Among 16 crystals that contain tin, a crystal with a volume per atom of 23.8 Å³, within 0.6 Å³, is sought. The candidates are calculated individually with MACE-MPA-0 in MACE. For all candidates, the mean atomic mass is available in advance, as follows.

| candidate | structure | mean atomic mass (u) |
|---|---|---|
| CuSnAs2 | I-42d | 83 |
| Li8SiSnO8 | Amm2 | 18 |
| ZrSiGeSnO8 | Imm2 | 37 |
| ZrGe3Sn2O9 | Cmmm | 46 |
| AuPd2Sn | P4/mmm | 132 |
| InAuPdSn | P3m1 | 134 |
| Li4Cd2GeSnS8 | Pm | 44 |
| HfSi2Ge4SnO16 | Cm | 37 |
| Si2Sn | C2/m | 58 |
| Hf2CoAuSn2 | R3m | 142 |
| Sc2GeSnO7 | Cm | 36 |
| SrTiSnPbO6 | P4/nmm | 56 |
| Cu2SnS3 | Cc | 57 |
| ZrHfSn2O6 | P4/mmm | 60 |
| ZnAg2SnS4 | Aem2 | 66 |
| Ce3SnO8 | P4/mmm | 56 |

For crystals that contain tin, previous results indicate that the volume per atom is mostly larger where the mean atomic mass is higher. The choice of candidates is guided accordingly. For the first candidate, CuSnAs2, the volume per atom comes out as 24.8 Å³. The result is too high, so a crystal with a lower mean atomic mass is taken next: ZrHfSn2O6, with a mean atomic mass of 60 u. It gives 14.5 Å³. The result is too low, so a crystal with a higher mean atomic mass is taken next: ZnAg2SnS4, with a mean atomic mass of 66 u. It gives 23.7 Å³. This is the crystal that was sought, and the search ends here.